# Search across crystals that contain selenium for a given effective electron mass

Among 13 crystals that contain selenium, we look for one whose effective electron mass lies within 0.02 mₑ of 0.27 mₑ. The calculations use CP2K 2026.2 at the PBE level, one candidate at a time. The candidates and their minimum direct gap, as found in earlier calculations, are as follows.

\begin{tabular}{lrr}
\hline
candidate & structure & minimum direct gap (eV) \\
\hline
LiYSeO & P3m1 & 1.86 \\
Zn3Cd4Te6Se & R3m & 0.42 \\
Zn3Cd3Se2S4 & P3m1 & 0.67 \\
MgCd2Te2Se & Cm & 0.82 \\
Zn6Hg2SeS7 & P3m1 & 0.73 \\
NaLiSe & half-Heusler & 2.34 \\
ScAlGa2Se6 & R3 & 0.57 \\
ZnCdSeS & Pmm2 & 0.83 \\
MgCd3Se4 & Amm2 & 0.86 \\
Na3PSe2S2 & Fmm2 & 1.51 \\
Na3SrYSe4 & P-43m & 2.52 \\
K5NaSe3 & P-62m & 1.15 \\
LiTl2Bi3Se6 & C2/m & 0.74 \\
\hline
\end{tabular}

The choice of candidate is guided by earlier results for crystals that contain selenium: in these, the minimum direct gap and effective electron mass mostly rise together, so a larger minimum direct gap points to a larger effective electron mass.

First, ScAlGa2Se6 is calculated, giving 0.07 mₑ. As the value falls short of the target, a crystal with a larger minimum direct gap is chosen next. This is K5NaSe3, at 1.15 eV, and the result is 0.26 mₑ. With this result inside the tolerance, the crystal sought has been found.